Exercise: choosing from crystals that contain molybdenum by mean nearest-neighbour distance

The target was a mean nearest-neighbour distance of 2.2941 Å, with a tolerance of 0.0200 Å, and the candidates were 13 crystals that contain molybdenum. Each run used LDA in SIESTA 5.4.2 and covered a single candidate.

The mean atomic mass of each candidate was already known and was listed in the table below.

<table>
<tr><th>candidate</th><th>mean atomic mass (u)</th></tr>
<tr><td>MoSiGe (P4mm)</td><td>66</td></tr>
<tr><td>WMoSb2I2 (P-6m2)</td><td>130</td></tr>
<tr><td>Mo8TeSe3 (P3m1)</td><td>94</td></tr>
<tr><td>NbMo3N4 (P2/m)</td><td>55</td></tr>
<tr><td>TiMoS4 (P-6m2)</td><td>45</td></tr>
<tr><td>Mo2GeC (P-6m2)</td><td>69</td></tr>
<tr><td>WMo2S6 (P-6m2)</td><td>63</td></tr>
<tr><td>WMoO6 (P4/mmm)</td><td>47</td></tr>
<tr><td>NbMoS4 (P-6m2)</td><td>53</td></tr>
<tr><td>MoSe3 (Cmcm)</td><td>83</td></tr>
<tr><td>Mo2Te3Se (P3m1)</td><td>109</td></tr>
<tr><td>Ba2ZrMoO6 (Fm-3m)</td><td>56</td></tr>
<tr><td>TaNbMo2S8 (P-6m2)</td><td>60</td></tr>
</table>

The choice was guided by earlier results for crystals that contain molybdenum: among them, a higher mean atomic mass mostly came with a larger mean nearest-neighbour distance.

We began with Mo2Te3Se and obtained 2.6572 Å.

The last value exceeded the target, so Mo2GeC, with its lower mean atomic mass of 69 u, was calculated next, giving 2.2873 Å.

With the value inside the tolerance around the target of 2.2941 Å, this crystal was the answer, found after two runs.